Sought: which of 12 crystals that contain lutetium has a density of states near the Fermi level of 0.37 states/eV per atom, within 0.03 states/eV per atom. The density of states near the Fermi level is calculated with PBE in CP2K, one candidate at a time. Structures were relaxed beforehand with PBEsol, not with the method used here.

Listed below is the mean atomic mass of each candidate, known beforehand.

| candidate | structure | mean atomic mass (u) |
|---|---|---|
| LuZrHf2 | P-6m2 | 155.8 |
| LuYPCl | R3m | 82.6 |
| LuY | R-3m | 131.9 |
| Lu6ZnInC2 | P4/mmm | 125.4 |
| LuCo2 | cubic Laves | 97.6 |
| LuC2 | I4/mmm | 66.3 |
| LaLuGa2S6 | P4/mmm | 64.6 |
| LuCrAsS | P4/nmm | 83.5 |
| LuSe | rock salt | 127.0 |
| LuCo3Ag2 | P6/mmm | 94.6 |
| Lu2Al2SiGe | Imm2 | 84.1 |
| Lu2AlAs3 | P-6m2 | 100.3 |

Among crystals that contain lutetium, a higher mean atomic mass has mostly gone with a higher density of states near the Fermi level in earlier results. The choice is guided by this.

First candidate: LuY. Result: 1.41 states/eV per atom. Since the last value exceeds the target, a candidate with a lower mean atomic mass is chosen. LaLuGa2S6 (64.6 u) gives 0.25 states/eV per atom. Linear estimate: a mean atomic mass of about 71.6 u. Nearest remaining candidate: LuC2, at 66.3 u. Result: 0.23 states/eV per atom. The result for LuC2 moved away from the target, against the rule of thumb. So the mean atomic mass is not all that counts. The search continues. Since the last value falls short of the target, a candidate with a higher mean atomic mass is chosen. LuYPCl (82.6 u) gives 0.36 states/eV per atom. The crystal sought has been found.